Task: find which of 10 crystals of two elements has an elastic constant C13 of 53.9 GPa, within 6.0 GPa. Elastic constant C13 calculated one candidate at a time with PBEsol in Quantum ESPRESSO. Candidates with their volume per atom, as calculated before:

<table>
<tr><th>candidate</th><th>structure</th><th>volume per atom (Å³)</th></tr>
<tr><td>NbAl3</td><td>I4/mmm</td><td>15.63</td></tr>
<tr><td>Al5W</td><td>P6_322</td><td>15.11</td></tr>
<tr><td>CsNa2</td><td>P6_3/mmc</td><td>54.08</td></tr>
<tr><td>RbC8</td><td>P6/mmm</td><td>13.17</td></tr>
<tr><td>AgAu</td><td>P4/mmm</td><td>16.74</td></tr>
<tr><td>Sn3N4</td><td>P6_3/m</td><td>16.57</td></tr>
<tr><td>NbN</td><td>WC type</td><td>10.64</td></tr>
<tr><td>GeO2</td><td>rutile</td><td>9.39</td></tr>
<tr><td>Al2Cd</td><td>CdI2 type</td><td>18.12</td></tr>
<tr><td>ZnNi</td><td>P4/mmm</td><td>11.44</td></tr>
</table>

The choice of candidates relies on earlier results for crystals of two elements, in which a larger volume per atom has mostly come with a lower elastic constant C13.

The first candidate, ZnNi, gives 159.6 GPa. Too high, so the search moves to a larger volume per atom. AgAu, with 16.74 Å³, gives 131.9 GPa. Above target, so larger volume per atom next: Al2Cd, volume per atom 18.12 Å³, gives 57.2 GPa. That meets the target of 53.9 GPa, so this crystal is the one looked for. Stopped after three runs.